Matching a wanted density of states near the Fermi level across crystals that contain nickel

Which of 15 crystals that contain nickel has a density of states near the Fermi level of 0.49 states/eV per atom, within 0.04 states/eV per atom? We calculate the density of states near the Fermi level for one candidate at a time, with PBE+D2 in Quantum ESPRESSO 7.5. The crystal structures come from an earlier relaxation with PBE.

Each candidate comes with a known mean atomic mass, listed below.

| candidate | mean atomic mass (u) |
|---|---|
| MnNi2Sb (Heusler) | 73.52 |
| CoNiSi4 (P4/mmm) | 38.33 |
| MnCoNiPd (Pmmm) | 69.75 |
| CoNiPdRu (Pmmm) | 81.28 |
| ZnNi (P4/mmm) | 62.04 |
| In3Ni2 (P-3m1) | 92.37 |
| Fe3Ni5 (Pmm2) | 57.62 |
| Al2NiAg (R3m) | 55.13 |
| Ni6Si2B (P-62m) | 46.57 |
| AlCoNi (P3m1) | 48.20 |
| Al2NiCu (P4/mmm) | 44.05 |
| Al3Ni2 (P-3m1) | 39.67 |
| Ni2SiGe (Pmm2) | 54.53 |
| Co3Ni3Pd2 (Pm) | 70.71 |
| NiPdSiGe (Pmn2_1) | 66.46 |

Earlier results for crystals that contain nickel show that those with a higher mean atomic mass mostly have a higher density of states near the Fermi level. We use this to guide the choice.

Fe3Ni5 goes first. It gives 0.99 states/eV per atom.

This is too high. So we pick a crystal with a lower mean atomic mass: CoNiSi4, with 38.33 u. It gives 0.20 states/eV per atom.

Fit a straight line to the last two results. The target sits at a mean atomic mass of about 45.41 u. Ni6Si2B, with 46.57 u, is the best match left and yields 0.46 states/eV per atom.

This is the crystal we are looking for, so the search ends.